We want to find, among 11 films that contain zinc, a crystal with a work function of 4.80 eV, allowing 0.02 eV either way. The work function is calculated one candidate after another with PBE in GPAW. The table below lists, for each candidate, the mean nearest-neighbour distance obtained in earlier calculations.

| candidate | crystal structure | film | mean nearest-neighbour distance (Å) |
|---|---|---|---|
| ZnCuS2(010) | Pmc2_1 | 6.5 Å | 2.2539 |
| Zn2NiCu(110) | – | 8 Å, Ni at the surface | 2.5202 |
| ZnNi2Cu(110) | Heusler | 6.1 Å | 2.4446 |
| MnZnPd2(110) | Pmmm | 9.0 Å | 2.6369 |
| ZnCo3Si5(11-20) | P3m1 | 3.8 Å | 2.2818 |
| ZnAl(11-20) | R-3m | 4.3 Å | 2.7724 |
| ZnCu(110) | – | 8 Å, Cu at the surface | 2.5676 |
| ZnPd3(0001) | P6_3/mmc | 9.0 Å | 2.7170 |
| SrZnPdSi2(100) | I-4m2 | 6.4 Å | 2.5897 |
| Zn3Ge(100) | I4/mmm | 4.0 Å | 2.7661 |
| ZnInNiSb(11-20) | P3m1 | 6.4 Å | 2.5507 |

Earlier results for films that contain zinc show that mean nearest-neighbour distance and work function mostly move in opposite directions, so that a larger mean nearest-neighbour distance tends to go with a smaller value of work function. We use this to guide the choice among the candidates. The first candidate is MnZnPd2(110), and its work function comes out as 4.59 eV. We are below the target and therefore move to a smaller mean nearest-neighbour distance. For ZnInNiSb(11-20), at 2.5507 Å, we find 4.51 eV. The result for ZnInNiSb(11-20) moved away from the target, against the rule of thumb, so the mean nearest-neighbour distance is not all that counts. We continue the search. We are below the target and therefore move to a smaller mean nearest-neighbour distance. For ZnNi2Cu(110), at 2.4446 Å, we find 4.80 eV. We have therefore found the crystal we were looking for, after three runs in total.